The question is at which biaxial strain in the (0001) plane the static permittivity of CsNaF2 (R-3m) reaches 13.0, within 0.1. Calculations with PBE in VASP answer it. Calculations are available only at 0, +0.5, +1 and +1.5 %.

The search starts at 0 %. The result is 11.4. The first run was made at a setting at one end of the range, and its value was too low, so only settings on one side remain. The next run therefore uses +1 %, which gives 13.0. The result lies within the tolerance. The search took two runs in total.